At which number of layers does the minimum direct gap of GaSe (P6_3/mmc) reach 1.560 eV, within 0.050 eV? PBE+D3(BJ) calculations in GPAW 26.7.0 answer this. Calculations are limited to the settings 1, 2, 3 and 4 layers.

Starting point: 3 layers, giving 1.317 eV. That is too low, and one run does not show which way to go, so a second run follows at 1 layer: 2.166 eV. The next run, at 2 layers, lies inside the bracket formed by 1 layer and 3 layers, which contains the target. It gives 1.584 eV. That meets the target 1.560 eV within the tolerance. Search complete after three runs.